### Candidates among crystals of space group P3m1 that contain phosphorus for a required elastic constant C12

Calculations with PET-OMAD-S in UPET 0.3.1 were performed for one candidate at a time, in order to identify among 9 crystals of space group P3m1 that contain phosphorus one whose elastic constant C12 is 61 GPa, within 1 GPa. For each candidate, the mean nearest-neighbour distance is known from previous calculations and is shown in the table below.

| candidate | mean nearest-neighbour distance (Å) |
|---|---|
| Al2InAs2P | 2.4368 |
| Ga6Sb2AsP3 | 2.4168 |
| In3SbPN | 2.3968 |
| Cd2PI | 2.5883 |
| Ga3SbP2 | 2.3947 |
| GaB2SbP2 | 2.1035 |
| Al5InP3N3 | 2.0778 |
| AlGa2Sb2P | 2.5006 |
| Al2GaSb2P | 2.5063 |

Among crystals of space group P3m1 that contain phosphorus, a larger mean nearest-neighbour distance has been found in earlier results to go mostly with a lower elastic constant C12, and the choice of candidates was guided accordingly. The calculation for Al2InAs2P, taken first, gave 43 GPa. As the value fell short of the target, GaB2SbP2, whose mean nearest-neighbour distance is smaller at 2.1035 Å, was calculated next and gave 61 GPa. The search was accordingly concluded, this crystal being the one that was looked for.